Calculations at the PET-OMat-S level in UPET 0.3.1 are used here to find at which biaxial strain in the (100) plane the mean nearest-neighbour distance of Co5Ru (C2/m) equals 2.438 Å, within 0.002 Å. We can run the calculations at -3, -2, -1 and 0 %, and at no other settings.

At 0 %, the first result is 2.487 Å. At present the value is too high. Physics tells us that stretching a crystal usually moves its atoms apart, so -2 % comes next. Its result is 2.462 Å. Next comes -3 %, further along the same direction, because the last step was too small. The result is 2.439 Å. That is close enough to 2.438 Å, and the search stops after three runs.